KCl (rock salt): adjusting biaxial strain in the (001) plane to reach a wanted minimum direct gap

We want to find the biaxial strain in the (001) plane at which KCl (rock salt) has a minimum direct gap of 5.288 eV, within 0.009 eV. The runs are done with PBE, using GPAW. We should keep in mind that runs can only be made at the following settings: -3.6, -2.4, -1.2 and 0 %.

A first run at 0 % yields 5.097 eV. The first run used a setting at one end of the available range, and its value came out too low. Only settings on one side remain, so the next run uses -2.4 %. It gives 5.224 eV. A straight line through the last two runs reaches the target at about -3.6 %. The nearest available setting is -3.6 %, and it gives 5.285 eV. This is within the tolerance, and the search is complete after three runs.